Li2S (antifluorite): mean nearest-neighbour distance against strain along [111] under uniaxial stress

Search for the strain along [111] under uniaxial stress that brings the mean nearest-neighbour distance of Li2S (antifluorite) to 2.39 Å, within 0.01 Å, using PET-OMAD-S calculations in UPET 0.3.1. Calculations are limited to the settings -3, -2, -1 and 0 %.

The first calculation, at 0 %, comes out at 2.45 Å. The result is too high, and stretching a crystal usually moves its atoms apart. Moved to -2 % accordingly, which gives 2.41 Å.

From a linear estimate the target lies at about -3.0 %. The run at -3 %, as near as is available, gives 2.39 Å. This meets the target. Setting -3 %, result 2.39 Å, after three runs.